### Search for a target Young's modulus among crystals that contain germanium

The question is which of 17 crystals that contain germanium has a Young's modulus within 10.00 GPa of 266.29 GPa. MACE-MPA-0+D3(BJ) calculations in MACE are done for one candidate at a time.

Earlier calculations provide the formation energy for all candidates, as listed below.

| candidate | structure | formation energy (eV/atom) |
|---|---|---|
| Si2GeSnO8 | Pm | −2.31 |
| Si2GeO6 | C2 | −2.60 |
| Mg6SiGe2 | Immm | −0.23 |
| Ge3As2P | C2/m | −0.02 |
| HfIn2GeO7 | Cm | −2.28 |
| Si2GeSnO8 | Immm | −2.31 |
| GePTe3 | R-3 | 0.09 |
| GeSnSb4Te8 | Cm | −0.16 |
| HfGeO4 | P2_1/m | −2.74 |
| Mg3ZnSi2Ge2O12 | P1 | −2.55 |
| NaGeNO | Pca2_1 | −1.21 |
| Zn2GePb2O8 | C2/m | −1.30 |
| ZrSi2Ge4SnO16 | Cm | −2.27 |
| HfGeO4 | Cmmm | −2.75 |
| SiGe4SnN8 | Pm | −0.30 |
| MgAg2GeS4 | Ama2 | −0.59 |
| Ge2SnS6 | C2 | −0.37 |

Earlier results for crystals that contain germanium show that those with a higher formation energy mostly have a lower Young's modulus. This was used to guide the choice. The first candidate is MgAg2GeS4, with a Young's modulus of 35.79 GPa. The value is under the target. Next is HfGeO4 (Cmmm), whose formation energy is lower, at −2.75 eV/atom. The result is 269.37 GPa. With this result the search is complete: this crystal is the one required.